The target is a mean nearest-neighbour distance of 2.0759 Å for Ta2WCN2 (Amm2), with a tolerance of 0.0009 Å. We vary the strain along [010] under uniaxial stress and compute each setting with PBE in VASP 6.6.1. We restrict the calculations to the settings -3, -1.5, 0, +1.5 and +3 %, since the setup admits no others.

Starting at 0 %, we find 2.0714 Å. So far the value is too low. We know that stretching a crystal usually moves its atoms apart. The next run therefore uses +1.5 % and returns 2.0741 Å.

Drawing a straight line through the last two results, we expect the target at about +2.5 %. The run at +3 %, the nearest setting, yields 2.0764 Å. That meets the tolerance, so no further run is needed.